Determination of the share of Te replaced by S at which Ge2Sb2Te3Se2 (Cm) attains a specified volume per atom

This entry documents a search for the share of Te replaced by S at which Ge2Sb2Te3Se2 (Cm) attains a volume per atom of 25.62 Å³ (tolerance 0.30 Å³), using PBE in VASP. Results exist for the settings 0, 33.3, 66.7 and 100 % only. Intermediate settings were not computed.

A first calculation at 66.7 % gives 27.82 Å³. The value is too high, and a single point does not indicate the direction of change. A second run at 0 % gives 30.81 Å³.

The last step moved away from the target, so the next run is made on the other side, at 100 %. It gives 25.77 Å³. This is within the tolerance, and the search ends here.

A complete list of the runs described above follows, arranged in the order of execution.

```
share replaced (%)  volume per atom (Å³)
66.7                               27.82
0                                  30.81
100                                25.77
```